## Search for a target minimum direct gap among crystals that contain germanium

We search 12 crystals that contain germanium for a minimum direct gap of 2.949 eV, allowing a tolerance of 0.080 eV. Each candidate is treated individually with Quantum ESPRESSO at the PBE+D3(BJ) level. For each candidate, the mean nearest-neighbour distance has been determined in earlier calculations. These values are collected below.

| candidate | structure | mean nearest-neighbour distance (Å) |
|---|---|---|
| SiGeN2 | R3m | 1.8203 |
| GeSnP2 | R3m | 2.3962 |
| MgGeO2 | P4mm | 2.0032 |
| SiGeO4 | Cmmm | 1.8142 |
| GeC | P6_3mc | 1.9788 |
| GeO2 | I4/m | 1.8962 |
| GeO2 | P4_2/nmc | 1.7884 |
| SiGeN2 | P3m1 | 1.8242 |
| GeS2 | P4_2/nmc | 2.2512 |
| GeC | wurtzite | 1.9771 |
| ZnGeN2 | R-3m | 2.0801 |
| CdGeCl2O2 | Pmm2 | 2.1364 |

As earlier results for crystals that contain germanium show, candidates whose mean nearest-neighbour distance is larger usually have a minimum direct gap that is smaller. The search is steered by this trend.

For the first candidate, GeS2, the calculation yields 1.248 eV. The value lies below the target. The next candidate, GeO2 (I4/m), has a smaller mean nearest-neighbour distance of 1.8962 Å and gives 2.756 eV. A linear estimate from the two most recent results suggests a mean nearest-neighbour distance of approximately 1.8508 Å. The nearest remaining candidate is SiGeN2 (P3m1), with 1.8242 Å, which yields 1.452 eV. The result for SiGeN2 (P3m1) moved away from the target, contrary to the rule of thumb, indicating that the mean nearest-neighbour distance is not the only factor. The search continues. With the result too low, SiGeO4 is selected for its smaller mean nearest-neighbour distance (1.8142 Å). Its calculated value is 2.959 eV. Its result meets the target of 2.949 eV, so this is the crystal that was looked for.